We want to know at which strain along [100] under uniaxial stress the uniaxial stress of Cu5PdSn2 (Pm) comes to 1.010 GPa, allowing a deviation of 0.100 GPa. Calculations with r2SCAN in VASP give the answer. The set of allowed settings is limited to -1, -0.5, +0.5 and +1 %.

A first calculation at +0.5 % yields 0.537 GPa. At this point the value is too low. It is known that more stretching needs more tensile stress, so the search moves to +1 %. The result there is 0.993 GPa. Since this is close enough to 1.010 GPa, the search is complete.